The goal is the pressure at which Sr3Hf2SnO9 (P4/mmm) has a lattice parameter c of 12.171 Å, to within 0.009 Å. Runs use PBE in VASP 6.6.1. Only the settings 0, 2.5, 5 and 7.5 GPa are available for runs.

The search begins at 5 GPa, with a result of 12.226 Å. The value so far is too high. Since pressure usually shortens the lattice parameters, the next setting is 7.5 GPa, which gives 12.171 Å. The result lies within the tolerance, and the search ends after two runs.